Dependence of the volume per atom of Al2InN3 (Cmc2_1) on biaxial strain in the (001) plane

Target: a volume per atom of 12.66 Å³ ± 0.04 Å³ for Al2InN3 (Cmc2_1). Parameter varied: biaxial strain in the (001) plane. Method: PBE, the unnamed code. The available settings are limited to -1.5, 0, +1.5 and +3 %, and each run uses one of these.

Starting at +1.5 %, the calculation yields 12.42 Å³. At this stage the result is too low, and stretching a crystal usually gives it more volume. Setting +3 % is therefore run next. It gives 12.67 Å³.

The result agrees with the target of 12.66 Å³ to within the tolerance, so the search is complete after two runs. An interpolation between runs places the exact value of 12.66 Å³ at about +2.94 %.